Take CdHg3Te2S2 (P4/mmm). Which pressure gives it a lattice parameter c of 11.582 Å, to within 0.020 Å? We'll find out by running PBE in VASP 6.6.1. The choices are 0, 1.5, 3 and 6 GPa. Those are the only settings we can run.

Start with 0 GPa. It comes out at 11.791 Å.

The last value was too high. We know pressure usually shortens the lattice parameters. That tells us the side to search. 3 GPa is next, and it gives 11.587 Å. Close enough to 11.582 Å. We can stop.